At which strain along [100] under uniaxial stress does the mean nearest-neighbour distance of AlGa2SbAs2 (Imm2) reach 2.471 Å, within 0.001 Å? You answer this with LDA calculations in GPAW 26.7.0. For this task, you pick your runs from -2.25, -1.5, -0.75 and 0 % and from nothing else.

At 0 %, the first calculation yields 2.481 Å. The current value is too high. From physics we know that stretching a crystal usually moves its atoms apart, so -1.5 % is the sensible next choice. It yields 2.471 Å. That meets the target within the tolerance. The search ends here, after two runs.